The task is to pick, from 11 crystals that contain titanium, the one whose Young's modulus is 304.8 GPa within 10.0 GPa. We work through the candidates one by one, using PET-OMAD-S in UPET 0.3.1.

Here is the formation energy for each candidate, as found in earlier calculations.

```
candidate,formation energy (eV/atom)
TiZnCdSe4 (I-4),-0.679
Ti3Al3C5 (P6_3/mmc),-0.515
TiAlMo2 (P4/mmm),-0.069
Hf3Ti4N7 (C2/m),-1.932
TiTaCu2 (Pmmm),0.009
Ti2SiC (Imm2),-0.565
HfTi2N3 (Immm),-1.936
ZrTiTaAl5 (P4/mmm),-0.347
HfTi3CN (Amm2),-1.074
TiS (NiAs type),-1.604
TiAl3WSn (Fdd2),0.063
```

Earlier results tell us something helpful about crystals that contain titanium: those with a higher formation energy mostly have a lower Young's modulus. We let this guide the search.

1. Starting with TiTaCu2, we get a Young's modulus of 140.6 GPa.
2. We are below the target, so we go to HfTi3CN, whose formation energy of -1.074 eV/atom is lower. This gives 304.1 GPa.

We are now close enough to the target of 304.8 GPa, and this crystal is the one we wanted.